## In search of the right biaxial strain in the (001) plane: the volume per atom of Al2Ru (Fddd)

Using N12-SX in VASP, I looked for the biaxial strain in the (001) plane at which the volume per atom of Al2Ru (Fddd) equals 13.247 Å³ to within 0.030 Å³. The settings available to me were limited to -3, -2, -1 and 0 %.

My first run, at 0 %, gives 13.661 Å³. So far the value was too high. It is well established that stretching a crystal usually gives it more volume, so the next setting to try was -1 %, and it gave 13.452 Å³. A straight line through the last two runs reaches the target at about -2.0 %. The nearest setting available is -2 %, and it gives 13.245 Å³. This is within the tolerance, so the search is over.